The task is to identify which of 13 crystals that contain caesium has an effective hole mass of 5.2 mₑ within 0.1 mₑ. Candidates are calculated one after another with r2SCAN, using VASP. The following table lists the band gap of the candidates as determined in earlier calculations.

```
candidate,band gap (eV)
CsHF2 (I4/mcm),7.31
CsRb3Au4 (Im-3m),0.61
Cs2O (R-3m),1.30
Cs3RbLi2In2Cl12 (R3m),3.99
Cs2SnPbBr6 (Fm-3m),1.31
Cs2TiI3Br3 (R3m),1.19
Cs2TaAgS4 (Fddd),2.89
CsLuCdSe3 (Cmcm),2.67
CsRbO2 (Imm2),2.16
CsPbI3 (P4/mbm),1.83
Cs2AgAuBr6 (I4/mmm),0.61
CsAlF4 (I-4m2),7.67
Cs2TeI4Cl2 (I4/mmm),1.72
```

For crystals that contain caesium, a larger band gap has been found in earlier results to go mostly with a larger effective hole mass, and the selection was guided accordingly.

For Cs2O, the first candidate, the effective hole mass is calculated to be 2.4 mₑ.

As the value falls short of the target, a candidate with a larger band gap is chosen, namely CsHF2 (7.31 eV), which yields 2.7 mₑ.

A crystal with a larger band gap is required because the result lies below the target. CsAlF4, with a band gap of 7.67 eV, is calculated next and gives 5.1 mₑ.

This crystal is thus the one sought, and no further candidates were calculated. In total, three runs were made.